We search for the biaxial strain in the (001) plane that gives SnO (P4/nmm) a maximum zone-centre phonon frequency without LO shift of 543.87 cm⁻¹ within 2.00 cm⁻¹. The maximum zone-centre phonon frequency without LO shift is calculated with revPBE+D3(BJ) in CP2K. Only the settings -1.6, -0.8, 0, +0.8 and +1.6 % are available for calculation.

Starting at 0 %, the result is 524.25 cm⁻¹. The value lies too low. To find which way to go, the next run is at -0.8 %, and it gives 533.70 cm⁻¹.

A straight line through the last two runs reaches the target at about -1.66 %. The nearest available setting is -1.6 %, which gives 543.56 cm⁻¹. With 543.56 cm⁻¹, the run at -1.6 % meets the target of 543.87 cm⁻¹. The search used three runs.